Finding a crystal with the required Fermi velocity among crystals of space group Pmm2 that contain nickel

Task: among 10 crystals of space group Pmm2 that contain nickel, identify one whose Fermi velocity is 2.794 ×10⁵ m/s to within 0.060 ×10⁵ m/s. The Fermi velocity is obtained with PBE calculations in the unnamed plane-wave code, one crystal at a time.

The mean atomic mass, already known for each candidate, is listed below.

```
candidate  mean atomic mass (u)
CoNiSi2                      43
TaCo2Ni                      89
Co2NiMo                      68
NiCuAuPt                    129
NbCo2Ni                      67
FeCo2Ni                      58
MnCo2Ni                      58
Ni2SiGe                      55
CoNiSn2                      89
CoNiGe2                      66
```

In earlier results for crystals of space group Pmm2 that contain nickel, the mean atomic mass and Fermi velocity mostly move in opposite directions, a higher mean atomic mass going with a lower Fermi velocity. This shapes the choice.

We begin with FeCo2Ni, which gives 3.108 ×10⁵ m/s. Since the value exceeds the target, we choose a higher mean atomic mass: CoNiGe2 (66 u), which gives 3.329 ×10⁵ m/s. The result for CoNiGe2 moved away from the target, against the rule of thumb, so the mean atomic mass is not all that counts. The search continues. Since the value exceeds the target, we choose a higher mean atomic mass: TaCo2Ni (89 u), which gives 2.737 ×10⁵ m/s. That matches the target within the tolerance, and the search is complete after three runs.